The question taken up next concerns YAgO2 (P6_3/mmc): which biaxial strain in the (11-20) plane gives it a minimum direct gap of 4.35 eV, to within 0.01 eV? It is settled by calculations with HSE06@PBE in GPAW. Before these calculations, all structures were relaxed with PBEsol. Calculations are available at -1.5, -1, -0.5 and 0 % and at no other settings.

We begin at 0 %, where the calculation yields 4.40 eV. The first run was placed at one end of the range of settings, and its result came out too high. Only settings on one side are left to try, so the search moves to -1 %, which gives 4.34 eV. The target of 4.35 eV is thereby met within the tolerance, after two runs in all.